# Locating a wanted density among crystals with the rock-salt structure that contain carbon

Among 12 crystals with the rock-salt structure that contain carbon, the search is for a crystal with a density of 8.386 g/cm³, within 0.400 g/cm³, and the candidates are taken one by one and calculated with PET-OMat-S using UPET.

Each candidate's mean atomic mass is available beforehand and is given in the following table.

```
candidate  mean atomic mass (u)
VC                         31.5
LiC                         9.5
MoC                        54.0
GdC                        84.6
SnC                        65.4
CrC                        32.0
SiC                        20.0
HfC                        95.3
TiC                        29.9
WC                         97.9
TaC                        96.5
ZrC                        51.6
```

Earlier results for crystals with the rock-salt structure that contain carbon show that those with a higher mean atomic mass mostly have a higher density, and this trend guides the choice of candidates. The search begins with CrC, whose density comes out as 6.309 g/cm³. The result is too low, so a candidate with a higher mean atomic mass is needed, and ZrC, at 51.6 u, gives 6.564 g/cm³. Since this is too low, a crystal with a higher mean atomic mass is taken next: SnC, with a mean atomic mass of 65.4 u, which gives 7.910 g/cm³. Because the value is below the target, GdC is tried next, since its mean atomic mass of 84.6 u is higher. It returns 8.303 g/cm³. The calculation for GdC gives 8.303 g/cm³, close enough to 8.386 g/cm³, and the search therefore stops after four runs.